Problem: which of 8 crystals of space group P2_1/m has a bulk modulus of 45.8 GPa, to within 5.0 GPa? We calculate the bulk modulus with PET-MAD-S 1.6+D3(BJ) in UPET 0.3.1, one candidate at a time.

The formation energy of every candidate is already known from previous calculations. The values are collected here:

| candidate | formation energy (eV/atom) |
|---|---|
| Sb2SeSI2 | −0.511 |
| AlB3P2N2 | −0.362 |
| GeSn2N4 | 0.058 |
| HfTiN2Cl2 | −2.007 |
| W2TeSe3 | −0.473 |
| Ge2SnN4 | −0.072 |
| MgCdI4 | −1.175 |
| Mo2TeSe2S | −0.706 |

Previous results for crystals of space group P2_1/m indicate that the bulk modulus is mostly higher when the formation energy is higher. That helps us choose among the candidates.

For Mo2TeSe2S, the first crystal we calculate, the bulk modulus is 34.8 GPa. With the value too low, the next choice is Sb2SeSI2, which has a higher formation energy of −0.511 eV/atom and gives 20.2 GPa. This is a step in the wrong direction: Sb2SeSI2 moved away from the target even though the formation energy suggested otherwise. We carry on. As the value falls short of the target, the next candidate is chosen with a higher formation energy. This is Ge2SnN4 (−0.072 eV/atom), which yields 164.2 GPa. A straight line through the last two results puts the target at a formation energy of about −0.433 eV/atom. Of the crystals left, W2TeSe3 comes nearest (−0.473 eV/atom), and it gives 42.4 GPa. This crystal matches the target of 45.8 GPa, and the search ends after four runs.